**Screening crystals that contain indium by volume per atom**

We looked for a crystal among 12 crystals that contain indium whose volume per atom is 29.2 Å³, within 0.4 Å³, calculating one candidate at a time using PBE in VASP 6.6.1. For each candidate the mean atomic mass is already known. It is listed here.

```
candidate  structure  mean atomic mass (u)
AlIn3N2        P-6m2                 66.58
In2TeBr4        R-3m                 96.69
NbInS4         F-43m                 55.99
Ga3InP4        P-4m2                 55.99
InReS4         P-6m2                 71.55
In2SiS          P3m1                 72.45
In4SbAs3          Cm                100.73
In6O          P4/mmm                100.70
ScInS3          P4mm                 51.19
InTe2Cl         R-3m                101.37
InSb         WC type                118.29
InSe       rock salt                 96.90
```

Among crystals that contain indium, a higher mean atomic mass has mostly gone with a larger volume per atom in earlier results, and the search uses this. The search begins with Ga3InP4, which gives 22.2 Å³. The result lies below the target. We therefore moved to a higher mean atomic mass and tried In2TeBr4 (96.69 u), which gives 39.0 Å³. A straight-line estimate through the last two results lands at a mean atomic mass of about 72.95 u. Since In2SiS, at 72.45 u, is closest among the rest, it was run next and gave 29.4 Å³. This crystal is the one we were looking for, so the search stops here.